For Al2GaInO6 (Cm), we search for the biaxial strain in the (010) plane that gives a band gap of 3.38 eV within 0.02 eV, calculating each setting with r2SCAN in VASP 6.6.1. We did not relax the structures again, since they had already been relaxed with PBEsol. Keep in mind that calculations are available only at -1.5, -0.75, 0, +0.75 and +1.5 %, so the answer has to be one of these settings.

A first run at 0 % gives 3.41 eV.

Since the result lies above the target and a single run shows no trend, we add a run at +0.75 %. It gives 3.32 eV. There is no setting that works. The target of 3.38 eV falls between the results of the neighbouring settings 0 % and +0.75 %, and neither result is close enough. We take 0 %, the closer of the two, which gives 3.41 eV. Connecting the two results with a straight line, the target is reached at about +0.25 %.